The question addressed is which of 14 crystals that contain indium reaches a band gap of 3.20 eV, within 0.10 eV. The band gap is obtained candidate by candidate from PBEsol calculations in CP2K. The crystal structures used in these calculations had previously been relaxed with r2SCAN. For all candidates, the mean atomic mass is available in advance, as shown below.

```
candidate     structure  mean atomic mass (u)
ScGa2InSe6         Imm2                    77
InSbO4           P3_121                    50
LaInSe3            Pnma                    98
Cs2InAgCl4F2     I4/mmm                    67
MgHfIn2O6         P-3m1                    53
CaInAsSe            R3m                    77
Zr2InB         P6_3/mmc                    77
Al2In3As5           R3m                    77
AlGaIn3P5           R3m                    60
In6Pt            P4/mmm                   126
Cs2LiInCl6         R-3m                    60
InNi2Ag3          P-6m2                    93
AlInO3              R3m                    38
NbInO4             P2/c                    45
```

Among crystals that contain indium, a higher mean atomic mass has in earlier results mostly gone with a smaller band gap, and the selection is guided accordingly.

The search begins with LaInSe3, which gives 0.88 eV.

This is too low, so a crystal with a lower mean atomic mass is taken next. The choice is MgHfIn2O6, with a mean atomic mass of 53 u, and it gives 1.40 eV.

As the result falls short of the target, the next candidate should have a lower mean atomic mass. NbInO4, at 45 u, is chosen and yields 3.14 eV.

This result matches the target within the tolerance, so the crystal is the one being looked for. The search required three runs.